The task is to find the biaxial strain in the (001) plane at which the strain normal to the plane of NbFeO4 (Cmmm) reaches 1.409 %, within 0.100 %. We answer this with CHGNet 0.3.0 calculations in the chgnet package. The available settings are -2, -1, +1 and +2 %. Nothing in between can be computed.

Starting at +2 %, we obtain -1.352 %. It helps to remember that a crystal that is stretched in a plane usually gets thinner across it. Our value is too low, so +1 % is the next setting on the right side, and it gives -0.711 %. The linear estimate from the last two runs is about -2.3 %. At -2 %, the nearest available setting, we get 1.467 %. That is close enough to 1.409 %, and the search ends after three runs.